I sought the share of N replaced by F at which the maximum instantaneous d-shell moment of NbN (NiAs type) reaches 1.581 μB within 0.004 μB, using PBEsol+DMFT calculations in w2dynamics. All calculations start from structures that I relaxed previously with r2SCAN. DMFT describes the paramagnet at 600 K. Calculations can be carried out only at the following settings: 0, 5.56, 12.5 and 25 %.

The first run, at 25 %, gave 1.662 μB. Starting from an extreme setting gave a value that was too high. With every remaining setting on one side, 5.56 % was tried next, and the result was 1.573 μB.

With the target enclosed by the runs at 5.56 % and 25 %, the next calculation used 12.5 % and yielded 1.582 μB. With this value inside the tolerance, I stopped the search after three runs in total. Interpolating between the runs, exactly 1.581 μB would be reached at about 11.73 %.